## Finding the pressure that gives PtMoS4 (P2/m) the density we want

We run CP2K 2026.2 with rev-vdW-DF2 on PtMoS4 (P2/m) and change the pressure until the density lands on 6.44 g/cm³, within 0.02 g/cm³. The runs are limited to 0, 0.5, 1 and 2 GPa, and nothing in between.

The first run, at 0 GPa, gives 6.23 g/cm³.

Right now we are too low. Here the physics helps: pressure raises the density. That points us to 0.5 GPa, which gives 6.30 g/cm³.

Good direction, too short a step. We go further, to 1 GPa, and get 6.36 g/cm³.

A straight line through our last two results says about 1.67 GPa. We pick 2 GPa, the setting nearest to it, and get 6.48 g/cm³.

We end up stuck between 1 GPa and 2 GPa. They are neighbours, and 6.44 g/cm³ lies between their results, yet neither is within the tolerance. 2 GPa comes closest with 6.48 g/cm³. A straight line between the two puts the target at roughly 1.67 GPa.